Finding the biaxial strain in the (0001) plane that gives ZrHf2S6 (P-3m1) a chosen band gap

The aim here is a band gap of 1.577 eV for ZrHf2S6 (P-3m1), to within 0.008 eV, by adjusting the biaxial strain in the (0001) plane. Each trial is a calculation with HSE06@PBE in GPAW. These calculations start from structures that had already been relaxed, using PBE+D3(BJ) rather than the method applied here. Only the following settings can be computed: -2.25, -1.5, -0.75 and 0 %.

The search opens at −0.75 %, with a result of 1.633 eV. That is too high, and a single run does not show which way to move, so a second run is made at −2.25 %. It gives 1.521 eV.

Following a straight line through the latest two runs leads to roughly −1.50 %. At −1.5 %, the closest setting, the value is 1.577 eV. With this, the target of 1.577 eV is met within the tolerance, and no further runs are needed.